### Finding a crystal with a given bulk modulus among crystals that contain lead

Among 11 crystals that contain lead, we look for one with a bulk modulus of 95.11 GPa, within 5.00 GPa. The bulk modulus is calculated for one candidate at a time with MACE-MPA-0 in MACE 0.3.16.

Here is the volume per atom for each candidate, as found in earlier calculations.

| candidate | volume per atom (Å³) |
|---|---|
| AlPb2SbO6 (P4/mmm) | 12.701 |
| Sr2ZrPbO6 (Fm-3m) | 15.197 |
| CuPbTe2 (P4/mmm) | 28.952 |
| CsPbCl3 (cubic perovskite) | 38.057 |
| BaNb2PbO6 (P4/mmm) | 14.162 |
| La2AgAu4Pb (R-3m) | 24.119 |
| GeSnPb3 (Cm) | 37.022 |
| Ba2RuPbO6 (C2/m) | 15.284 |
| Li6NiPb2 (P-62m) | 18.721 |
| MnCo2Pb (Heusler) | 14.496 |
| Si5Ge6Pb (Cm) | 23.040 |

The choice of candidates is guided by what earlier results show for crystals that contain lead: a larger volume per atom usually comes with a lower bulk modulus. For Si5Ge6Pb, tried first, the bulk modulus is 65.10 GPa. The result is below the target. Turning to a crystal with a smaller volume per atom, we pick Li6NiPb2 (18.721 Å³) and get 27.70 GPa. The rule of thumb does not hold for Li6NiPb2, whose result moved away from the target. Other things besides the volume per atom matter, so the search continues. Since the value falls short, the search moves to AlPb2SbO6, whose volume per atom of 12.701 Å³ is smaller. It gives 145.48 GPa. Following a straight line through the latest pair of results gives a volume per atom of about 15.276 Å³. At 15.284 Å³, Ba2RuPbO6 is the closest candidate left, and it gives 96.37 GPa. That result lies within the tolerance, which makes this crystal the one being sought. The search ends after four runs.